Using GPAW with GLLB-SC, runs for MgCdS2 (R-3m) at different values of strain along [11-20] under uniaxial stress are made until the band gap comes within 0.009 eV of 2.716 eV. Relaxation of the structures was done separately, with PBE, ahead of these runs. Available settings for the runs: -2.4, -1.6, -0.8 and 0 %, and no others.

Run 1, at 0 %, comes out at 2.839 eV. With the starting run at the edge of the range and its value too high, all remaining candidates lie on one side. Result for -0.8 %: 2.779 eV. From the last two runs, a linear estimate gives roughly -1.64 %. The closest setting that can be run is -1.6 %, and it yields 2.720 eV. That is within tolerance, so the search stops here.